### W2SeS3 (P-3m1): solving for the biaxial strain in the (0001) plane that yields a given minimum direct gap

At what biaxial strain in the (0001) plane does W2SeS3 (P-3m1) reach a minimum direct gap of 1.68 eV, to within 0.02 eV? To find out, we run PBE+D3(BJ) calculations in GPAW at several settings. Calculations are possible at -1.2, 0, +1.2 and +2.4 %, and at no other settings.

Running at +2.4 % first, we obtain 1.39 eV. With the first run at the end of the range already too low, every remaining candidate lies on one side. The workflow picks 0 % and obtains 1.69 eV.

Since the value is within the tolerance, the workflow stops at this point. Exactly 1.68 eV would correspond to about +0.08 %, going by interpolation between the runs.